Searching crystals with the zinc-blende structure for a given elastic constant C12

Here the task is to find, among 8 crystals with the zinc-blende structure, a crystal whose elastic constant C12 is 46.38 GPa, with a tolerance of 2.00 GPa. Each candidate is calculated separately with PET-OMAD-S+D3(BJ), running UPET 0.3.1. I start from the mean nearest-neighbour distance of the candidates, which is known from earlier calculations:

| candidate | mean nearest-neighbour distance (Å) |
|---|---|
| InAs | 2.61 |
| AlSb | 2.64 |
| GaSb | 2.61 |
| BP | 1.94 |
| InSb | 2.79 |
| BAs | 2.05 |
| GaAs | 2.43 |
| InP | 2.52 |

I rely on a pattern seen earlier for crystals with the zinc-blende structure: those with a larger mean nearest-neighbour distance mostly show a lower elastic constant C12.

To begin, I calculate GaAs and obtain an elastic constant C12 of 53.32 GPa. That is too high, so I turn to a crystal with a larger mean nearest-neighbour distance: InP, at 2.52 Å. It gives 58.08 GPa. The rule of thumb does not hold for InP, whose result moved away from the target. Evidently the mean nearest-neighbour distance is not everything. The search goes on. Since the value lies above the target, I choose a crystal with a larger mean nearest-neighbour distance. This is AlSb (2.64 Å), which gives 42.98 GPa. Too low, then. I move to InAs, whose mean nearest-neighbour distance is smaller at 2.61 Å, and get 47.75 GPa. This is near enough to 46.38 GPa, and I take this crystal as the one sought.